Aim: among 13 crystals that contain platinum, find one with a c-axis phonon-limited resistivity at 300 K of 4.4 μΩ cm, within 1.0 μΩ cm. Candidates are calculated one by one with r2SCAN in the unnamed code. Fermi velocity of each candidate, from earlier calculations:

```
candidate,structure,mean Fermi velocity (×10⁵ m/s)
Pt3Ru,P4/mmm,3.77
CuPt,WC type,7.89
NbPtRu2,P4/mmm,4.85
CuPt3,I4/mmm,2.71
NbPtIrRu,P4mm,4.36
PtRu,P4/nmm,5.65
ZnPt,WC type,8.05
PtIr,R-3m,5.08
PtRh3,I4/mmm,4.20
AuPt2,I4/mmm,3.72
AgPt,WC type,9.20
Au3Pt,I4/mmm,9.62
TiAl2Pt,P4/mmm,4.20
```

Among crystals that contain platinum, those with a higher Fermi velocity have mostly had a lower c-axis phonon-limited resistivity at 300 K in earlier results. The choice follows this trend.

First candidate: PtIr, with a c-axis phonon-limited resistivity at 300 K of 7.8 μΩ cm. Since the value is above the target, PtRu follows, with its higher Fermi velocity of 5.65 ×10⁵ m/s. It gives 14.8 μΩ cm. The value for PtRu went the wrong way. The Fermi velocity is evidently not the only factor. A higher Fermi velocity should lower the result. Candidate CuPt (7.89 ×10⁵ m/s) gives 7.5 μΩ cm. The last two results, joined by a straight line, place the target near a Fermi velocity of 8.84 ×10⁵ m/s. Of the remaining candidates, AgPt (9.20 ×10⁵ m/s) is closest. Result 4.6 μΩ cm. The target was 4.4 μΩ cm, and this crystal meets it. Search stopped after four runs.